### Density of Zr4AlInN2 (P-6m2) as a function of biaxial strain in the (0001) plane

The density of Zr4AlInN2 (P-6m2) was to be brought to 6.778 g/cm³, within 0.020 g/cm³, by choice of the biaxial strain in the (0001) plane. The runs used PBEsol in VASP. No runs were possible between or beyond the listed settings, which were -2, -1, 0, +1 and +2 %.

The first run, at 0 %, gave 6.695 g/cm³.

Because stretching a crystal usually lowers its density and the value so far was too low, the setting -1 % was tried next. It gave 6.773 g/cm³.

The value lay within the tolerance, which ended the search.